# Finding the biaxial strain in the (110) plane that gives InCuSe2 (I-42d) a target band gap

Calculations with HSE06 in VASP are used to find the biaxial strain in the (110) plane at which InCuSe2 (I-42d) has a band gap of 0.79 eV, within 0.01 eV. Runs are available only at the following settings: 0, +0.8, +1.6 and +2.4 %.

The initial run is made at 0 % and gives 0.85 eV. With the first run at an end of the range and its value too high, only one direction is left to explore. The workflow continues with +1.6 %: 0.75 eV.

From the last two runs, a linear estimate places the target at about +0.96 %. At +0.8 %, the nearest setting available, the result is 0.80 eV. That lies within the tolerance, which ends the search.